Calculations with PBEsol, performed in GPAW, are used to find the biaxial strain in the (0001) plane at which Co6WMo (P-6m2) has a strain normal to the plane of -0.331 %, allowing a deviation of 0.060 %. Calculations are available only at the settings -1, -0.5, +0.5 and +1 %.

Starting at +1 %, the calculation produces -0.595 %. It is established that a crystal that is stretched in a plane usually gets thinner across it. Since the value so far is too low, the search moved to -0.5 %, where the calculation gave 0.302 %. The last two results, joined by a straight line, point to about +0.56 %. Since the nearest available setting is +0.5 %, the next run is made there. It gives -0.299 %. The target is met at +0.5 %, where the calculation gives -0.299 %. This took three runs.